# Finding the pressure that gives BaO (rock salt) a target bulk modulus

Using PBEsol in Quantum ESPRESSO, I searched for the pressure that gives BaO (rock salt) a bulk modulus of 105.7 GPa, within 1.0 GPa. Runs were possible only at 0, 1.5, 3 and 6 GPa, so the answer is limited to these settings.

The run at 0 GPa comes first and gives 78.1 GPa.
The first run uses the setting at one end of the range and gives a value that is too low. Only settings on one side remain, so 1.5 GPa comes next. It gives 85.0 GPa.
The last two runs, joined by a straight line, point to about 6.0 GPa. I take 6 GPa as the nearest setting and obtain 105.2 GPa.
It meets the target of 105.7 GPa within the tolerance, so I made no further runs.